Selecting from crystals of space group Pmm2 by minimum direct gap

We look among 9 crystals of space group Pmm2 for one whose minimum direct gap equals 0.50 eV to within 0.10 eV. Each candidate in turn receives an r2SCAN calculation in VASP 6.6.1.

The starting point is the formation energy of each candidate, which earlier calculations supply as follows.

<table>
<tr><th>candidate</th><th>formation energy (eV/atom)</th></tr>
<tr><td>GaInAsP</td><td>−0.4025</td></tr>
<tr><td>BaZr2PbO6</td><td>−3.2004</td></tr>
<tr><td>AlGa3Sb2As2</td><td>−0.3327</td></tr>
<tr><td>Mg3AsP</td><td>−0.7265</td></tr>
<tr><td>CaPbPBr</td><td>−0.9564</td></tr>
<tr><td>BaCaHf2O6</td><td>−3.6844</td></tr>
<tr><td>AlGaAsP</td><td>−0.5785</td></tr>
<tr><td>Cs2Pb2Br3Cl3</td><td>−1.6720</td></tr>
<tr><td>AlGaIn2Sb4</td><td>−0.2282</td></tr>
</table>

The choice of the next candidate follows a trend seen in earlier results for crystals of space group Pmm2: a higher formation energy mostly comes with a smaller minimum direct gap.

We take Mg3AsP first and obtain a minimum direct gap of 1.74 eV.

Too high a value calls for a higher formation energy. With −0.2282 eV/atom, AlGaIn2Sb4 fits, and its calculation yields 0.44 eV.

The calculation for AlGaIn2Sb4 gives 0.44 eV, which meets the target. The search takes two runs in all.